**Finding the pressure that gives SiC (P6_3mc) a chosen width of the top valence band**

For SiC (P6_3mc) I look for the pressure at which the width of the top valence band comes to 2.70 eV, within 0.02 eV, using PBEsol calculations in the unnamed code. I can only run the calculation at -2, -1, 0, 3, 7, 15, 50, 75 and 100 GPa, so I will restrict the search to these settings.

My first calculation is at 0 GPa. It gives 2.47 eV. The result lies below the target, and a second run is needed to find the direction. At 50 GPa it comes out at 2.71 eV. That is within the tolerance, so I stop here.